Which of the crystals that contain nitrogen has the wanted band gap

Here I look among 14 crystals that contain nitrogen for one with a band gap of 5.12 eV within 0.10 eV, calculating each candidate in turn with PBE+D3(BJ) in GPAW 26.7.0. The geometries come from a prior relaxation with PBEsol.

Below is the mean atomic mass of every candidate, known before the search.

<table>
<tr><th>candidate</th><th>structure</th><th>mean atomic mass (u)</th></tr>
<tr><td>Ge3Sn3N8</td><td>R-3m</td><td>49.0</td></tr>
<tr><td>Si2GeN4</td><td>Cc</td><td>26.4</td></tr>
<tr><td>Sn3N4</td><td>P31c</td><td>58.9</td></tr>
<tr><td>Si2N2O</td><td>Cmc2_1</td><td>20.0</td></tr>
<tr><td>Mg2SiGeN4</td><td>P2_1</td><td>25.7</td></tr>
<tr><td>Sn3N4</td><td>P6_3/m</td><td>58.9</td></tr>
<tr><td>Ca2NF</td><td>P-3m1</td><td>28.3</td></tr>
<tr><td>AlGaIn6N8</td><td>Pm</td><td>56.1</td></tr>
<tr><td>Al2In5N7</td><td>C2</td><td>51.9</td></tr>
<tr><td>GaAlN2</td><td>P4/mmm</td><td>31.2</td></tr>
<tr><td>MgSiN2</td><td>R3m</td><td>20.1</td></tr>
<tr><td>AlGa2N3</td><td>Cm</td><td>34.7</td></tr>
<tr><td>Si3Ge3N8</td><td>R3</td><td>29.6</td></tr>
<tr><td>LiCdN</td><td>P2_1/c</td><td>44.5</td></tr>
</table>

Among crystals that contain nitrogen, a higher mean atomic mass has mostly gone with a smaller band gap in earlier results, and this guides my choice.

For Sn3N4 (P31c), my first candidate, I obtain 0.34 eV.

Since that falls short, I pick Si2N2O, with the lower mean atomic mass of 20.0 u. Its result is 5.18 eV.

That matches the target of 5.12 eV within the tolerance, so I stop here.